The task is to pick from 11 films that contain copper one whose maximum atomic spin moment is 1.909 μB, to within 0.100 μB. I run PBEsol calculations in SIESTA for one candidate after another. For each candidate I already know the density of states near the Fermi level from earlier calculations:

| candidate | crystal structure | film | DOS within 0.2 eV of the Fermi level (states/eV per atom) |
|---|---|---|---|
| Ni6CuPt(111) | – | 8 Å, Pt at the surface | 1.6 |
| CoCuRu(001) | – | 11 Å, Ru at the surface | 1.0 |
| Ni2CuPd(001) | – | 9 Å, Cu at the surface | 1.5 |
| FeNiCuO3(001) | – | 13 Å, Cu at the surface | 0.6 |
| Ni6CuAg(111) | – | 8 Å, Ag at the surface | 1.4 |
| Ni2Cu2Ru(001) | C2/m | 12.2 Å | 1.1 |
| CsCoCuS2(100) | I-4m2 | 7.7 Å | 0.7 |
| NiCu2(100) | Immm | 3.7 Å | 0.7 |
| CoCuAg(001) | – | 11 Å, Ag at the surface | 0.8 |
| CrCuSe2(11-20) | R3m | 5.5 Å | 0.4 |
| CoNi2Cu2(110) | I4/mmm | 5.2 Å | 1.5 |

I choose using a trend from earlier results for films that contain copper: where the density of states near the Fermi level is higher, the maximum atomic spin moment is mostly smaller.

The first candidate is Ni6CuPt(111). Its maximum atomic spin moment is 0.588 μB.

The result is below the target. Next I try CoCuRu(001), whose density of states near the Fermi level is lower (1.0 states/eV per atom), and obtain 0.158 μB.

This is against the rule of thumb: CoCuRu(001) lies further from the target. Other factors besides the density of states near the Fermi level matter, so I keep searching. To bring the value up I need a lower density of states near the Fermi level, so I calculate CrCuSe2(11-20) (0.4 states/eV per atom) and find 3.247 μB.

To bring the value down I need a higher density of states near the Fermi level, so I calculate CoCuAg(001) (0.8 states/eV per atom) and find 1.675 μB.

To bring the value up I need a lower density of states near the Fermi level, so I calculate CsCoCuS2(100) (0.7 states/eV per atom) and find 1.868 μB.

With this I have found the crystal for the target of 1.909 μB after five runs.